## Searching films that contain aluminium for a given electron affinity

The search covers 13 films that contain aluminium. For each candidate, Quantum ESPRESSO 7.5 calculates the electron affinity with PBEsol. The target is 3.828 eV, with a tolerance of 0.050 eV.

Each candidate has a band gap from earlier calculations. These values are collected in the following table.

```
candidate            crystal structure                     film  band gap (eV)
AlInAg2Se4(100)                    I-4                   15.0 Å           0.43
AlGa2N3(100)                    Cmc2_1                   14.2 Å           2.38
Al4InAs2P3(100)                   Imm2                    4.0 Å           1.75
Al2Ga2In2As3P3(100)                  –    8 Å, P at the surface           1.01
AlIn2Sb3(11-20)                   P3m1                    4.5 Å           1.17
Al2Ga4Sb3As3(11-20)                  –   8 Å, Sb at the surface           0.43
AlCuSe2(110)                     I-42d                    5.9 Å           0.63
AlGa2InSb4(11-20)                 P3m1                    6.6 Å           0.47
Li3AlGa2O6(010)                   C2/m                    4.3 Å           2.08
AlIn4AsP4(11-20)                   R3m                    8.3 Å           1.26
AlGa4As5(11-20)                    R3m                    4.0 Å           1.58
Al4Ga3In2N9(010)                     –  14 Å, In at the surface           0.31
AlP(10-10)                    wurtzite                   10.0 Å           1.73
```

Earlier results cover films that contain aluminium. They show that a larger band gap mostly comes with a smaller electron affinity. The workflow uses this to pick candidates.

The first candidate is Al2Ga4Sb3As3(11-20). Its electron affinity comes out as 4.090 eV.

The target is lower than this result. The next choice is AlCuSe2(110), whose band gap is larger, at 0.63 eV. It gives 4.861 eV.

The rule of thumb fails for AlCuSe2(110), whose result moved away from the target. This shows that the band gap does not explain everything. The search proceeds. Since the value is too high, the next crystal needs a larger band gap. Al4InAs2P3(100) has a band gap of 1.75 eV. Its calculated value is 3.806 eV.

This is the crystal the search was looking for. It was found after three runs.